At which biaxial strain in the (001) plane does the density of Zn5Te4Se (Imm2) reach 5.47 g/cm³, within 0.01 g/cm³? Calculations with r2SCAN in VASP answer this. We can run the calculation at 0, +0.75, +1.5 and +2.25 % only.

The calculation at +1.5 % comes first. It gives 5.50 g/cm³. At this point the value is too high. The next setting follows from a known fact: stretching a crystal usually lowers its density. So we take +2.25 %. This gives 5.47 g/cm³. That is close enough. The search took two runs.